The task: find one of 13 crystals that contain sodium whose band gap is 3.0 eV, within 0.3 eV. We calculate candidates one by one with BLYP in Quantum ESPRESSO. PBEsol provides the relaxed structures. The calculations here start from them.

We already know the mean atomic mass for each candidate:

| candidate | mean atomic mass (u) |
|---|---|
| Na4LiF5 (R-3m) | 19 |
| NaBiF6 (R-3) | 43 |
| NaLiNb2O6 (R3) | 31 |
| NaBiS2 (P4/mmm) | 74 |
| NaBiS2 (R-3m) | 74 |
| NaCuICl (P4/mmm) | 62 |
| NaTaSe3 (R3c) | 88 |
| CsNaICl (P4/mmm) | 80 |
| NaBiS2 (I4_1/amd) | 74 |
| NaPF6 (R-3) | 21 |
| NaMo6Se8 (R-3) | 82 |
| NaTaO3 (R3c) | 50 |
| NaAsF6 (R-3) | 26 |

Among crystals that contain sodium, a higher mean atomic mass mostly goes with a smaller band gap, as earlier results show. This guides our next pick.

The search begins with NaPF6, at a band gap of 7.4 eV. Above the target. Next comes NaCuICl, with a higher mean atomic mass of 62 u. It gives 0.0 eV. The linear estimate gives a mean atomic mass of about 45 u. Of the crystals left, NaBiF6 lies nearest, at 43 u. We get 3.1 eV. This crystal fits the target of 3.0 eV. We end the search here.